### Tuning the mean nearest-neighbour distance of ZnCd3Pb2Se6 (P4/mmm) by pressure

Target: a mean nearest-neighbour distance of 2.738 Å for ZnCd3Pb2Se6 (P4/mmm), within 0.001 Å. Calculations with PBEsol in the unnamed code search over pressure. Available settings for runs: 0, 0.5, 1, 1.5 and 2 GPa, and none in between.

Run one: 0 GPa, with 2.743 Å. So far the result is too high, and pressure usually brings the atoms closer together. The search therefore moves to 1 GPa: 2.732 Å.

A linear estimate from the last two runs puts the target near 0.45 GPa. The closest setting, 0.5 GPa, yields 2.738 Å. That meets the target of 2.738 Å within tolerance. The search stops here, after three runs.

Run log, in the order the calculations were made:

| pressure (GPa) | mean nearest-neighbour distance (Å) |
|---|---|
| 0 | 2.743 |
| 1 | 2.732 |
| 0.5 | 2.738 |